Screening point defects in crystals that contain selenium for a target change in volume per atom

We search 13 point defects in crystals that contain selenium for a crystal with a change in volume per atom of 0.8 %, accepting deviations up to 0.2 %. Each candidate is calculated separately with PBE+D3(BJ) in VASP.

The starting point is the distance to the site's neighbours of the candidates, taken from earlier calculations and given in the following table.

| candidate | crystal structure | defect | mean distance to neighbours (Å) |
|---|---|---|---|
| GaInSe2 | P6_3mc | 25% P, −1.5% biaxial strain in the (0001) plane | 2.30 |
| HfSnSe2S2 | P3m1 | 12.5% Sb | 2.96 |
| NbSeS | P-6m2 | Mo-doped, cell of 24 atoms | 2.44 |
| GaInTeSe | R3m | N-doped, +1% biaxial strain in the (0001) plane, cell of 28 atoms | 1.96 |
| PtSnSe3S | P3m1 | Sb-doped, cell of 24 atoms | 2.87 |
| Pt3TeSe5 | P3m1 | 5% P | 2.44 |
| Sc2TeSe2 | R3m | 12.5% P, −1% biaxial strain in the (0001) plane | 2.49 |
| PtSnSe2S2 | Pm | Ga-doped, cell of 24 atoms | 2.54 |
| PtSe2 | CdI2 type | Sb-doped, −2% biaxial strain in the (0001) plane, cell of 27 atoms | 2.64 |
| WMoSe4 | P-6m2 | Cl-doped, −1.6% biaxial strain in the (0001) plane, cell of 24 atoms | 2.49 |
| ZnCdSeS | R3m | 25% P | 2.37 |
| TaMoSeS3 | P3m1 | As-doped, cell of 24 atoms | 2.56 |
| NbWSe2S2 | P3m1 | 12.5% Cl | 2.54 |

In earlier results for point defects in crystals that contain selenium, those with a larger distance to the site's neighbours have mostly shown a larger change in volume per atom too, and the selection of candidates relies on this.

As the first candidate we take ZnCdSeS with 25% P. Its change in volume per atom comes out at -0.7 %.

Because the last result is too low, we move to Sb-doped PtSe2, whose distance to the site's neighbours of 2.64 Å is larger. The calculation yields 0.8 %.

That agrees with the target of 0.8 % closely enough, so this is the crystal in question, and the search stops.